### A search of crystals with the antifluorite structure for a chosen mean nearest-neighbour distance

The question is which of 8 crystals with the antifluorite structure has a mean nearest-neighbour distance of 2.3898 Å, within 0.0200 Å. The mean nearest-neighbour distance is calculated with LDA in SIESTA 5.4.2, one candidate at a time.

The following table lists the candidates with the mean atomic mass of each, taken as known.

```
candidate  mean atomic mass (u)
Li2S                      15.31
Al2Pt                     83.01
Be2Si                     15.37
In2Pt                    141.57
Cd2Pt                    139.97
Li2Se                     30.95
Li2O                       9.96
Mg2Cu                     37.39
```

For crystals with the antifluorite structure, earlier calculations indicate that where the mean atomic mass is higher, the mean nearest-neighbour distance is mostly larger as well. This trend steers the search. The calculation for Li2Se, the first candidate, yields a mean nearest-neighbour distance of 2.5485 Å. Since the result lies above the target, the next candidate should have a lower mean atomic mass. The crystal Li2O, with 9.96 u, gives 1.9592 Å. The last two results, taken on a straight line, point to a mean atomic mass of about 25.30 u, so Be2Si is chosen, whose mean atomic mass of 15.37 u is closest among those left. It gives 2.2540 Å. The search ends here without a match. Taken together, the results so far and the rule that guided the search place the mean atomic mass of the wanted crystal between 15.37 u and 30.95 u, yet none of the untried candidates falls in that range. The closest value found was that of Be2Si, at 2.2540 Å.